The question addressed is at which biaxial strain in the (0001) plane the maximum zone-centre phonon frequency without LO shift of Zn5TeC2 (P-62m) comes to 747.6 cm⁻¹, within 2.0 cm⁻¹. It is answered with PBE calculations in VASP. Runs are possible only at the following settings: -3, -2, -1 and 0 %.

The initial calculation is performed at 0 % and yields 769.0 cm⁻¹. -2 % was chosen next and gave 746.7 cm⁻¹. It was selected because the first run, made at an extreme setting, gave a value that was too high, which leaves only the settings on one side. This is within the tolerance, and the search ends after two runs. Interpolated between the calculated points, the setting for exactly 747.6 cm⁻¹ is about -1.92 %.